Our question: at what thickness of a film with (110) faces does the surface energy of NbP (I4_1md) reach 2.489 J/m², within 0.003 J/m²? We answer it with PBEsol calculations in VASP. Keep in mind that we cannot pick any setting we like. Runs exist for 3.5, 5.9, 8.2 and 10.6 Å and nothing else.

Our starting point is 10.6 Å. There the value is 2.497 J/m². The first run sat at the edge of the available settings. Its result was too high, so every remaining candidate lies on one side. We try 8.2 Å and get 2.489 J/m². That is within the tolerance, so the search ends.